Using VASP with r2SCAN, we calculate the minimum direct gap of 12 crystals of space group Cm one at a time, until one reaches 0.83 eV within 0.20 eV. Before these calculations, the structures were relaxed with a different method, PBEsol. We already know the mean atomic mass of each crystal, and the table gives these values.

```
candidate,mean atomic mass (u)
Hg3PbTe4,165
Al3GaSb3P,68
Hf3TeSe4S,112
GaInO3,47
HfSnSe2S2,87
GaAl3N4,26
Ga2PN,46
MgZnSn2O6,42
ScAl2InO6,31
BiSb3Te4Se2,124
Mg2GeSnO6,34
La2TaAsO8,55
```

In earlier results for crystals of space group Cm, crystals whose mean atomic mass is higher mostly have a minimum direct gap that is smaller. This gives us a reasonable order in which to try the candidates.

1. For MgZnSn2O6, the first crystal we calculate, the minimum direct gap is 2.22 eV.
2. We are above the target, and a crystal with a higher mean atomic mass comes next: HfSnSe2S2, at 87 u. Its result is 0.22 eV.
3. The last two results give a linear estimate. The target should lie at a mean atomic mass of about 73 u. Among those left, Al3GaSb3P is closest at 68 u. It yields 0.80 eV.

This is close enough to the target, so we have found the crystal in question.